At what pressure does the mean nearest-neighbour distance of Cs2NaYCl6 (Fm-3m) come to 2.8338 Å, within 0.0020 Å? Calculations with PBEsol in Quantum ESPRESSO 7.5 answer this. The runs are restricted to 0, 0.5, 1 and 1.5 GPa.

At 0 GPa the result is 2.8482 Å. The value so far is too high. Since pressure usually brings the atoms closer together, the next run uses 1 GPa, which gives 2.8201 Å. A straight line through the last two runs reaches the target at about 0.51 GPa, and the nearest available setting, 0.5 GPa, gives 2.8332 Å. This is within the tolerance of the target, and the search ends.